# Films with (11-20) faces that contain arsenic screened by electron affinity

Calculations with PBEsol in Quantum ESPRESSO are used to find which of 14 films with (11-20) faces that contain arsenic has an electron affinity of 4.896 eV. Candidates are taken one by one, and a deviation of up to 0.040 eV is accepted.

Earlier calculations give the band gap for each candidate, as listed below.

```
candidate,crystal structure,film,band gap (eV)
Al2GaAs2P(11-20),P3m1,4.0 Å,1.8
In5As4P(11-20),R3m,4.3 Å,1.5
KSn2AsBr2(11-20),P-6m2,8.3 Å,0.5
Ga2In2AsPN2(11-20),–,"7 Å, P at the surface",0.2
Al4InAs3P2(11-20),R3m,4.0 Å,1.9
Cd4As2S(11-20),P3m1,8.9 Å,0.9
Ga2In2SbAs3(11-20),R3m,8.5 Å,0.9
In5As2P3(11-20),R3m,4.2 Å,1.6
AlIn2SbAs2(11-20),P3m1,6.5 Å,0.4
AlGa2As2P(11-20),P3m1,7.9 Å,1.0
Al3In2As5(11-20),R3m,6.2 Å,0.3
Al3In2As3P2(11-20),R3m,4.1 Å,1.8
GaTlAsP(11-20),R3m,6.2 Å,0.4
Al4AsP3(11-20),R3m,7.8 Å,1.2
```

For films with (11-20) faces that contain arsenic, earlier results show that the electron affinity is mostly smaller where the band gap is larger. This helps in choosing which candidate to try.

The search starts with KSn2AsBr2(11-20), which gives 3.534 eV. That is too low, so the next candidate has a smaller band gap: Al3In2As5(11-20), with 0.3 eV. It gives 4.889 eV. That matches the target of 4.896 eV, so this is the crystal sought. The search stops here.